Which biaxial strain in its plane gives Bi3SbTe6 (single layer) an ionisation energy of 5.182 eV? The tolerance is 0.020 eV. Runs with PBE in VASP 6.6.1 settle this. The structures used here come from an earlier relaxation with PBEsol. Only the settings -2.4, -1.2, 0, +1.2 and +2.4 % are available for runs.

At -1.2 % the result is 5.086 eV. The result is too low. A second point is needed to find the direction. At -2.4 % the value is 4.952 eV. A straight line through the two latest points reaches the target at roughly -0.3 %. The setting 0 % comes closest. The run there gives 5.180 eV. This is close enough to the target. No further runs are needed.